The question addressed is which pressure brings the density of MgTi2O5 (Cmcm) to 3.828 g/cm³, within 0.010 g/cm³. Answers are obtained from PBEsol calculations carried out in ABINIT. Within this study, a crystal can be evaluated at 0, 3, 6 and 9 GPa only.

A first calculation is made at 0 GPa and returns 3.682 g/cm³. So far the value is too low. It is known that pressure raises the density. The search therefore moves to 6 GPa, and the result is 3.805 g/cm³. The previous step went the right way without going far enough. A run at 9 GPa, beyond it, yields 3.863 g/cm³. The adjacent settings 6 GPa and 9 GPa enclose the target of 3.828 g/cm³ between their results, and no further setting lies between them. Neither result is within the tolerance. The closest result is that of 6 GPa, 3.805 g/cm³, and a straight line between the two reaches the target near 7.2 GPa.